Among 9 crystals of space group Cm that contain nitrogen, we seek one whose band gap is 0.457 eV, to within 0.060 eV. Runs in GPAW 26.7.0 with r2SCAN give the band gap candidate by candidate. For every candidate, the mean atomic mass is known in advance:

| candidate | mean atomic mass (u) |
|---|---|
| Y3Sc4N7 | 38.9 |
| TaNb4VC2N4 | 57.0 |
| Hf3Nb4C3N4 | 71.4 |
| Al2B3P2N3 | 19.0 |
| In4AsN3 | 72.0 |
| TaNb2N3 | 68.1 |
| Sc4AsN3 | 37.1 |
| Sc5InN6 | 35.3 |
| YSc3Al2N6 | 30.1 |

Earlier results for crystals of space group Cm that contain nitrogen show a trend: as the mean atomic mass grows, the band gap mostly falls. This trend steers the choice of the next candidate. The search begins with Hf3Nb4C3N4, whose band gap is 0.000 eV. That is too low, so the next candidate has a lower mean atomic mass: TaNb4VC2N4, at 57.0 u. It gives 0.000 eV. Since the value is too low, we choose Y3Sc4N7, whose mean atomic mass is lower at 38.9 u. Its result is 0.482 eV. That is within the tolerance, so this crystal is the one sought. The search stops here.